Which pressure gives ZnO (zinc blende) a Poisson's ratio of 0.3805 within 0.0030? Calculations with PBEsol in Quantum ESPRESSO 7.5 answer this. No settings other than 0, 5, 10 and 15 GPa can be run.

Starting from 5 GPa gives 0.4048. This is too high, and one run does not show which way to go. A second run at 10 GPa gives 0.4266.

A straight line through the two latest results crosses the target at roughly −0.6 GPa. With 0 GPa as the nearest available setting, the run gives 0.3785. The tolerance is met, and the search concludes.

The table gives every run in the order of execution.

```
pressure (GPa)  Poisson's ratio
5                        0.4048
10                       0.4266
0                        0.3785
```